Finding a crystal with a given minimum direct gap among crystals that contain zinc

The aim is to find a crystal among 12 crystals that contain zinc whose minimum direct gap is 2.8 eV, accurate to 0.1 eV. Candidates are run one at a time with r2SCAN+D3(BJ)-ATM in the unnamed plane-wave code.

We already have the mean atomic mass for all the candidates. It is given in the table below.

<table>
<tr><th>candidate</th><th>mean atomic mass (u)</th></tr>
<tr><td>ZnO (P4_2/mnm)</td><td>41</td></tr>
<tr><td>Mg3Zn2O5 (I4/mmm)</td><td>28</td></tr>
<tr><td>ZnH10C10I4N2 (P2_1/c)</td><td>27</td></tr>
<tr><td>ZnS (wurtzite)</td><td>49</td></tr>
<tr><td>MgZnSe2 (Pmc2_1)</td><td>62</td></tr>
<tr><td>ZnH10C10N2F4 (P2_1/c)</td><td>11</td></tr>
<tr><td>ZnCO3 (R-3c)</td><td>25</td></tr>
<tr><td>ZnCdTeSe (Pmm2)</td><td>96</td></tr>
<tr><td>ZnS (zinc blende)</td><td>49</td></tr>
<tr><td>HfZn2SiO6 (R3)</td><td>43</td></tr>
<tr><td>ZnCdSe2 (P-4m2)</td><td>84</td></tr>
<tr><td>ZnAlPS (R3m)</td><td>39</td></tr>
</table>

Among crystals that contain zinc, a higher mean atomic mass has mostly gone with a smaller minimum direct gap in earlier results. We use this to choose the next candidate.

1. A first calculation, for ZnCdSe2, yields a minimum direct gap of 1.3 eV.
2. This is below the target, so we move to a crystal with a lower mean atomic mass, namely MgZnSe2 (62 u), which gives 2.6 eV.
3. Too low, then, so we look for a lower mean atomic mass and pick ZnS (wurtzite) (49 u). The result is 2.8 eV.

This is the crystal we were looking for, so the search ends here.